Locating the biaxial strain in its plane that yields the required electron affinity in MgSnP2S6 (single layer)

This entry records a search for the biaxial strain in its plane that brings the electron affinity of MgSnP2S6 (single layer) to 3.792 eV, with a tolerance of 0.009 eV. Each run uses r2SCAN in GPAW. The settings open to calculation are limited to -1.6, -0.8, 0, +0.8 and +1.6 %.

Starting at 0 %, the result is 3.745 eV. The value is below the target. One run alone does not indicate the direction, so a second is made at +1.6 %, giving 3.840 eV.

On a linear estimate from the two latest runs, the target lies near +0.79 %. The nearest setting is +0.8 %, giving 3.792 eV. That is close enough to the target of 3.792 eV, and the search stops after three runs.

All runs described above are listed below in the order in which they were carried out.

```json
[
  {"strain (%)": 0, "electron affinity (eV)": 3.745},
  {"strain (%)": 1.6, "electron affinity (eV)": 3.840},
  {"strain (%)": 0.8, "electron affinity (eV)": 3.792}
]
```